### Searching among crystals with the zinc-blende structure for a chosen band gap

Which of 11 crystals with the zinc-blende structure has a band gap of 2.52 eV, within 0.09 eV? The band gap is calculated with PBE+SOC in Elk, one candidate at a time. The geometries were not optimised in these calculations but taken from an earlier relaxation with PBEsol.

The mean atomic mass is already known for each candidate and is listed in the following table.

\begin{tabular}{lr}
\hline
candidate & mean atomic mass (u) \\
\hline
InP & 72.9 \\
BeTe & 68.3 \\
InAs & 94.9 \\
BeSe & 44.0 \\
AlSb & 74.4 \\
ZnS & 48.7 \\
InN & 64.4 \\
ZnSe & 72.2 \\
GaSb & 95.7 \\
CdSe & 95.7 \\
InSb & 118.3 \\
\hline
\end{tabular}

Earlier results for crystals with the zinc-blende structure show that those with a higher mean atomic mass mostly have a smaller band gap, and this guides the choice among the candidates. Calculated first, InP has a band gap of 0.63 eV. The last result lies below the target, which points to a crystal with a lower mean atomic mass. BeSe, at 44.0 u, produces 2.47 eV. This crystal fulfils the requirement, and no further candidates need to be examined.